**Crystals that contain beryllium: looking for a given minimum direct gap**

This search goes through 15 crystals that contain beryllium to find one with a minimum direct gap of 7.969 eV within 0.300 eV. Candidates are calculated one by one using SCAN in VASP 6.6.1.

Here are the mean nearest-neighbour distances of the candidates, all from earlier calculations.

\begin{tabular}{lrr}
\hline
candidate & structure & mean nearest-neighbour distance (Å) \\
\hline
BeSO4 & I-4 & 1.49 \\
Be2TeSe & P-4m2 & 2.31 \\
Mg2BeCd2HgTe6 & Pm & 2.68 \\
Li2Be2SbAs & P-6m2 & 2.50 \\
MgBe2As2 & P-3m1 & 2.38 \\
BeTe & zinc blende & 2.44 \\
MgBe2P2 & P-3m1 & 2.29 \\
BeWO4 & F-43m & 1.64 \\
BeSe & zinc blende & 2.23 \\
BeSiN2 & I-42d & 1.75 \\
BeS & zinc blende & 2.10 \\
MgBeC4 & Cmmm & 1.48 \\
BeO & P4\_2/mnm & 1.61 \\
Be2SeS & P-4m2 & 2.15 \\
K2Be2SbAs & P-6m2 & 2.72 \\
\hline
\end{tabular}

For crystals that contain beryllium, earlier results suggest that the mean nearest-neighbour distance and the minimum direct gap move in opposite directions: a larger mean nearest-neighbour distance mostly means a smaller minimum direct gap. The choice of candidate follows this rule.

The first candidate is MgBe2As2, and its minimum direct gap comes out as 2.819 eV. Since the result is too low, the next candidate should have a smaller mean nearest-neighbour distance. We take BeSO4 (1.49 Å) and get 8.067 eV. This is the crystal we were looking for, so the search stops here.